Search among crystals of space group Cm for a chosen maximum zone-centre phonon frequency without LO shift

Among 13 crystals of space group Cm, one is sought whose maximum zone-centre phonon frequency without LO shift lies within 6 cm⁻¹ of 228 cm⁻¹. Candidates are calculated one after the other, using Stillinger-Weber in LAMMPS 22 Jul 2025. The table lists the mean nearest-neighbour distance of each candidate, taken from earlier calculations.

```
candidate     mean nearest-neighbour distance (Å)
Cd6Te5Se                                    2.743
Zn4TeS3                                     2.398
Hg3SeS2                                     2.551
Cd5SeS4                                     2.534
Zn3Cd2Te3Se2                                2.557
Cd4TeS3                                     2.560
ZnHgSe2                                     2.503
Hg4TeS3                                     2.568
Zn5Cd5Te8S2                                 2.615
Zn2Cd2HgS5                                  2.417
ZnHg3S4                                     2.442
Zn3HgTe2SeS                                 2.489
Cd6Te3SeS2                                  2.618
```

Among crystals of space group Cm, those with a larger mean nearest-neighbour distance mostly have a lower maximum zone-centre phonon frequency without LO shift. The search uses this as a guide.

The first run is for Zn3HgTe2SeS. Its maximum zone-centre phonon frequency without LO shift is 404 cm⁻¹. Too high. Cd6Te5Se is chosen next for its larger mean nearest-neighbour distance of 2.743 Å. The result is 228 cm⁻¹. This crystal is the one sought. The search ends.